We want to find the biaxial strain in the (001) plane at which the mean nearest-neighbour distance of HfTiB2 (Pmc2_1) comes to 2.0701 Å, to within 0.0020 Å, using PBEsol calculations in Quantum ESPRESSO 7.5. The calculations can be done at -4.5, -3, -1.5 and 0 % and at no other settings.

A first run at 0 % yields 2.1173 Å. Our current value was too high. Physics helps here: stretching a crystal usually moves its atoms apart. That fixes the side of the next setting, -1.5 %, and the run there gave 2.1035 Å. Drawing a straight line through the last two results puts the target at roughly -5.1 %. The next run was therefore at -4.5 %, the nearest available setting, and gives 2.0708 Å. The value is within the tolerance, and we stopped the search at this point, after three runs in total.

Here is the full list of runs described in this section, in the order in which they were carried out.

```
strain (%),mean nearest-neighbour distance (Å)
0,2.1173
-1.5,2.1035
-4.5,2.0708
```